This entry searches 14 crystals that contain nickel for one with a Fermi velocity of 4.4 ×10⁵ m/s, within 0.1 ×10⁵ m/s. Candidates are calculated one by one with RPBE in GPAW. The calculations use structures relaxed beforehand with PBEsol. The mean atomic mass is known for all candidates and is given here.

```
candidate,structure,mean atomic mass (u)
NiSnS2,P-3m1,60
FeNi,P4/mmm,57
NiGeS2,P-3m1,49
FeCoNiPd,Pmmm,70
FeNi,R-3m,57
AlNi,R-3m,43
AlNiCu,I4mm,50
FeNiPdPt,Pmmm,104
NiSi,Pmmn,43
NiCu,R-3m,61
NiPbS2,P-3m1,83
CoNiCu2,P4mm,61
NiPdPtRu,Pmmm,115
NiPdSiGe,P4mm,66
```

For crystals that contain nickel, earlier results indicate that the Fermi velocity is mostly lower where the mean atomic mass is higher. The search uses this to decide which candidate to try.

NiPdPtRu is calculated first. It gives 3.0 ×10⁵ m/s. Too low, so the search moves to a lower mean atomic mass. FeNiPdPt has 104 u and gives 3.3 ×10⁵ m/s. The last two results, joined by a straight line, point to a mean atomic mass of about 64 u. NiPdSiGe, at 66 u, is the closest left. It gives 6.3 ×10⁵ m/s. Linear estimate: a mean atomic mass of about 90 u. Nearest remaining candidate: NiPbS2, with 83 u. Result: 4.4 ×10⁵ m/s. This is the crystal searched for. The search ends.